Which of the 15 crystals of space group P3m1 has a density of states near the Fermi level of 0.70 states/eV per atom? A result within 0.02 states/eV per atom is accepted, and the density of states near the Fermi level is obtained for each candidate separately from PBE calculations in Quantum ESPRESSO 7.5. For each candidate, the volume per atom has been calculated previously. These values are collected in the table.

```
candidate    volume per atom (Å³)
MgAl2GeC                    15.71
SiSn2C                      22.01
SiSn                        27.84
In3NiAg                     20.67
Zr3Ni2PdSi3                 17.65
InCuPd                      16.22
Si3Ge4Sn                    23.77
ZrHfAsC                     16.32
Ni2RuMo3Si3                 15.19
ScInBiN                     22.77
GaCdGeH                     18.49
AgRhRu2                     14.81
Cd2TeO                      25.24
GaCuS2                      19.41
Cu2AgIr                     14.16
```

Among crystals of space group P3m1, a larger volume per atom has mostly been found to go with a lower density of states near the Fermi level. The choice of candidates is guided accordingly. A first calculation is made for Zr3Ni2PdSi3, giving 0.57 states/eV per atom. This is too low, so a crystal with a smaller volume per atom is taken next: MgAl2GeC, whose volume per atom is 15.71 Å³. It gives 0.20 states/eV per atom. The result for MgAl2GeC has moved away from the target, contrary to the rule of thumb, so the volume per atom is evidently not all that matters. The search is nevertheless continued. A value below the target calls for a crystal with a smaller volume per atom. The choice falls on Cu2AgIr (14.16 Å³), which yields 0.69 states/eV per atom. This crystal is therefore the one sought, and the search is ended.